The task: find the strain along [001] under uniaxial stress at which GeO2 (rutile) has a band gap of 1.52 eV, within 0.02 eV. We calculate with PBE in VASP. All structures here are relaxed beforehand with PBEsol. We treat the settings as a discrete list: -3, -2, -1 and 0 %. A run at any value outside this list is not possible.

The first run, at -3 %, gives 1.83 eV. Our first choice is the setting at one end of the range, and the result is too high. Only one side is left to search. We continue with -1 %, which gives 1.62 eV. We fit a straight line to the last two runs and read off about 0.0 %. The run at 0 %, nearest to that, gives 1.52 eV. With this value inside the tolerance, the search is complete after three runs.